To find the biaxial strain in the (0001) plane that gives Ga3Ni2 (P-3m1) a Drude plasma energy of 5.366 eV (within 0.007 eV), I ran the unnamed code with PBEsol at several settings. The calculations can only be done at -1, 0, +1 and +2 %, so those are the values to pick from.

First I tried −1 %. The result was 5.506 eV. The first run used a setting at one end of the range, and its value was too high. So only settings on one side are left. Next I tried +1 %. It gives 5.422 eV. A straight line through the last two runs reaches the target at about +2.3 %. The nearest available setting is +2 %. It gave 5.366 eV. This lies within the tolerance of the target. The search took three runs.